The search concerned 13 crystals that contain hafnium. A formation energy of -1.3574 eV/atom, with a tolerance of 0.1000 eV/atom, was to be found, and the candidates were calculated one at a time at the r2SCAN level with VASP 6.6.1.

Values of mean nearest-neighbour distance from earlier calculations are collected below for all candidates.

```
candidate     structure  mean nearest-neighbour distance (Å)
HfTi5N6            C2/m                                2.105
HfTiSn2O6          Amm2                                1.966
ZrHf2TaSi8         C222                                2.606
ZrHfSn2O8            Pm                                2.037
HfSiO4            P-3m1                                1.735
BaHfFe2O6           R32                                2.025
YHfNi4            F-43m                                2.604
Hf3Rh3Si2Ge         P-6                                2.562
HfMo2N3            C2/m                                2.188
HfTiTaN3          P-3m1                                2.184
ZrHf5Si2O16       I-4m2                                1.892
Hf2TiNb2C2N3       Imm2                                2.205
HfAlCo2          P4/mmm                                2.579
```

Earlier results for crystals that contain hafnium show that those with a larger mean nearest-neighbour distance mostly have a higher formation energy. This is used to guide the choice of candidates. ZrHfSn2O8 was calculated first, yielding a formation energy of -2.7767 eV/atom. Since the last result was too low, a candidate with a larger mean nearest-neighbour distance was taken. For Hf3Rh3Si2Ge (2.562 Å), -1.0541 eV/atom was obtained. A result above the target was obtained, so Hf2TiNb2C2N3 was selected, having a smaller mean nearest-neighbour distance of 2.205 Å. The calculation gave -1.3952 eV/atom. This crystal is therefore the one that was sought, and the search is ended.